A search among crystals of space group P-6m2 that contain sulfur for a given formation energy

This search covers 14 crystals of space group P-6m2 that contain sulfur. We seek a formation energy of -0.83 eV/atom within 0.02 eV/atom. Each candidate is calculated in turn with rev-vdW-DF2 in VASP. The mean nearest-neighbour distance of the candidates, from earlier calculations, is listed below.

```
candidate	mean nearest-neighbour distance (Å)
TaW2SnS8	2.476
NbMoSe2S2	2.508
VWMo2S8	2.396
ReSnS4	2.506
W2MoSnS8	2.460
TiMoS4	2.419
TaCrS4	2.390
TaReS4	2.435
Mo2Te2SeS	2.599
In2SeS	2.608
TiReS4	2.415
NbReS4	2.435
TaSnS4	2.546
Al2SeS	2.395
```

For crystals of space group P-6m2 that contain sulfur, mean nearest-neighbour distance and formation energy mostly rise together in earlier results. A larger mean nearest-neighbour distance therefore suggests a higher formation energy.

A first calculation, for TaCrS4, gives -0.96 eV/atom.

Since this is too low, a crystal with a larger mean nearest-neighbour distance is taken next: TaReS4, with a mean nearest-neighbour distance of 2.435 Å, which gives -0.82 eV/atom.

The result is close enough to -0.83 eV/atom, so this is the crystal looked for.